# Selecting among crystals that contain tantalum by Young's modulus

Calculations with PET-MAD-S 1.6 in UPET are used to search 13 crystals that contain tantalum for one with a Young's modulus of 382 GPa, within 10 GPa. Only one candidate is calculated at a time. The table below lists the volume per atom of the candidates, taken from earlier calculations.

```json
[
  {"candidate": "ZrTa2NbSi2", "structure": "Fmm2", "volume per atom (Å³)": 16.80},
  {"candidate": "Ta2SiGe2PbC2", "structure": "P2", "volume per atom (Å³)": 19.01},
  {"candidate": "TaW3", "structure": "P2/m", "volume per atom (Å³)": 16.38},
  {"candidate": "TaNb7", "structure": "I4/mmm", "volume per atom (Å³)": 18.23},
  {"candidate": "TaNb2W", "structure": "Heusler", "volume per atom (Å³)": 17.51},
  {"candidate": "Hf2Ta3C5", "structure": "C2/m", "volume per atom (Å³)": 11.58},
  {"candidate": "ZrTa4C5", "structure": "R-3m", "volume per atom (Å³)": 11.47},
  {"candidate": "Ta3W4", "structure": "R3", "volume per atom (Å³)": 16.73},
  {"candidate": "TaNbC2", "structure": "P3m1", "volume per atom (Å³)": 11.22},
  {"candidate": "HfTaC2", "structure": "C2/m", "volume per atom (Å³)": 11.72},
  {"candidate": "TaAl6W", "structure": "C2/m", "volume per atom (Å³)": 15.20},
  {"candidate": "Ta2WMo3", "structure": "Amm2", "volume per atom (Å³)": 16.44},
  {"candidate": "Zr2Ta3NbSn2", "structure": "Pm", "volume per atom (Å³)": 19.71}
]
```

Earlier results for crystals that contain tantalum show a tendency for a larger volume per atom to go with a lower Young's modulus, and this tendency guides the search.

1. The search is begun with Ta2WMo3, for which 223 GPa is obtained.
2. This is too low, so a crystal with a smaller volume per atom is taken next: HfTaC2, whose volume per atom is 11.72 Å³. It gives 385 GPa.

This crystal meets the target within the tolerance, and no further candidates are examined after two runs.